Isotropic strain and the shortest interatomic distance of SnSe (GeS type)

The task is to locate the isotropic strain for which the shortest interatomic distance of SnSe (GeS type) equals 2.697 Å, with a tolerance of 0.009 Å. All runs use PBE+D3(BJ) in the unnamed plane-wave code. Because the runs were restricted to -5.52, -3.11, -1.94 and 0 %, intermediate settings are not considered here.

Starting at 0 %, the calculation returns 2.766 Å.

It is known that stretching the lattice lengthens the bonds. With the current value too high, the search therefore continues at -3.11 %, where the result is 2.725 Å.

A linear estimate based on the last two results gives about -5.2 %. At -5.52 %, the nearest available setting, the value is 2.680 Å.

The target 2.697 Å falls between the results for -5.52 % and -3.11 %, which are adjacent settings. Both miss the tolerance. Closest: -5.52 %, at 2.680 Å. A straight line between the two results crosses the target near -4.6 %.

All calculations made in the course of the search appear in the following table, in chronological order.

| strain (%) | shortest distance (Å) |
|---|---|
| 0 | 2.766 |
| -3.11 | 2.725 |
| -5.52 | 2.680 |